We want the biaxial strain in the (001) plane that brings the volume per atom of CoNiPd2Ge4 (Pm) to 14.81 Å³. A deviation of up to 0.02 Å³ is accepted. The runs use PBEsol, in SIESTA. We can only run the calculations at -1, 0, +1 and +2 %.

We start at 0 %. The result is 14.56 Å³. The result so far is too low. Physics gives a guide here: stretching a crystal usually gives it more volume. Following it, we choose +2 % and obtain 14.80 Å³. This is within the tolerance, so the search ends.